Finding the pressure that gives CsCl (CsCl type) a chosen density

For CsCl (CsCl type), we want the pressure that gives a density of 4.176 g/cm³ within 0.050 g/cm³. Calculations with PET-OMAD-S in UPET settle this. We can run the calculations at 0, 1.5, 3, 4.5 and 6 GPa, and at no other settings.

At 3 GPa, the first result is 4.703 g/cm³. Because pressure raises the density, a value that is too high calls for 0 GPa next. This run gives 4.167 g/cm³.

That is within the tolerance, which ends the search after two runs. Between the runs, exactly 4.176 g/cm³ is reached at about 0.05 GPa, by interpolation.